Among 15 crystals that contain boron, one with a minimum direct gap of 3.2 eV (within 0.2 eV) is sought. Candidates are calculated one after the other with PBE+D3(BJ) in CP2K.

The following table lists the previously calculated volume per atom of each candidate.

\begin{tabular}{lrr}
\hline
candidate & structure & volume per atom (Å³) \\
\hline
LiBS2 & P3m1 & 14.607 \\
Ga2InB2As5 & I-4m2 & 19.945 \\
GaBP2 & P-4m2 & 15.438 \\
BP & zinc blende & 11.416 \\
B2Te5 & I4/m & 26.040 \\
BaInBO3F2 & P-62c & 13.799 \\
AlB5As3N3 & C2 & 15.810 \\
AlBP2 & R3m & 15.679 \\
AlB3As4 & P-6m2 & 19.844 \\
SrAl2B2O7 & R32 & 14.181 \\
SrAl2B2S7 & R32 & 26.445 \\
BN & zinc blende & 5.879 \\
BAs & zinc blende & 13.628 \\
AlB7P8 & Imm2 & 16.270 \\
AlB3N4 & Pmm2 & 10.227 \\
\hline
\end{tabular}

Earlier results for crystals that contain boron indicate that those with a larger volume per atom mostly have a smaller minimum direct gap, and the choice was guided by this.

1. The search begins with Ga2InB2As5. Its minimum direct gap comes out as 0.2 eV.
2. Too low a value is obtained, so the search moves to a smaller volume per atom. BAs, at 13.628 Å³, gives 3.3 eV.

The result lies within tolerance, so this is the crystal being searched for.